The task is to find the biaxial strain in the (001) plane that puts the in-plane stress of CoPt7 (Fm-3m) at -3.86 GPa, with a tolerance of 0.70 GPa. We calculate with LDA, using the unnamed code. The available settings are -2, -1, +1 and +2 %. There are no runs at any other setting.

First run, at +2 %: 5.79 GPa. We know that more stretching needs more tensile stress. With the current value too high, that points to -1 %, and the run there gives -3.77 GPa. That meets the target of -3.86 GPa within the tolerance, which ends the search.